This search concerned the biaxial strain in the (001) plane needed for Zr2N (rutile) to reach a mean nearest-neighbour distance of 2.173 Å, within 0.005 Å. The mean nearest-neighbour distance was calculated with PBEsol, using VASP 6.6.1. Only the settings -4.5, -3, -1.5 and 0 % were available for the runs.

The first value obtained, at 0 %, was 2.250 Å.
Because stretching a crystal usually moves its atoms apart, and the value obtained so far was too high, the appropriate next setting was −1.5 %. It gave 2.211 Å.
Drawing a straight line through the last two results placed the target near −3.0 %. The closest setting available was −3 %, and it gave 2.175 Å.
This met the target: at −3 %, the result was 2.175 Å.